**Target mean nearest-neighbour distance for K2Sn2Se5 (C2/c): search over biaxial strain in the (010) plane**

This search targets a mean nearest-neighbour distance of 2.719 Å, within 0.001 Å, for K2Sn2Se5 (C2/c), varying the biaxial strain in the (010) plane. All runs use PBEsol in VASP. Calculations are available only at the following settings: -1, 0, +1 and +2 %.

A first calculation at +2 % gives 2.735 Å. It is known that stretching a crystal usually moves its atoms apart. As the value was too high, the search moved to 0 %, and the result was 2.724 Å. The linear estimate from the last two runs is about -0.9 %. The run is made at -1 %, the nearest available setting, and gives 2.719 Å. The result agrees with the target of 2.719 Å within the tolerance, so no further runs were made.